**Finding the pressure that gives ZnBeGe2N4 (I-4) the right mean nearest-neighbour distance**

At what pressure does ZnBeGe2N4 (I-4) arrive at a mean nearest-neighbour distance of 1.827 Å, give or take 0.001 Å? The search below answers this with PBEsol calculations in VASP 6.6.1. Runs are available at 0, 1.5, 3 and 4.5 GPa and at no other settings.

The search begins at 1.5 GPa, where the result is 1.833 Å. It is known that pressure usually brings the atoms closer together. Since the value found so far is too high, the search shifts accordingly to 3 GPa, where the result is 1.827 Å. The run at 3 GPa gives 1.827 Å, close enough to 1.827 Å. The search is complete.